Finding the biaxial strain in the (001) plane that gives Na4SeS (P4/mmm) the minimum optical phonon frequency we want

We want the biaxial strain in the (001) plane at which the minimum optical phonon frequency of Na4SeS (P4/mmm) reaches 115.4 cm⁻¹, within 0.5 cm⁻¹, and we find it with PET-MAD-S 1.6 calculations in UPET 0.3.1. Here the calculations cover -2, -1, 0, +1 and +2 % and no other settings.

Running first at 0 %, we get 118.7 cm⁻¹. We need a lower value but can't tell the direction from one run, so we check +2 %. It gives 111.7 cm⁻¹. A straight line through the last two runs hits the target at about +0.9 %. The nearest setting we can use is +1 %, and it gives 115.1 cm⁻¹. We now hit 115.4 cm⁻¹ within the tolerance, which finishes the search after three runs.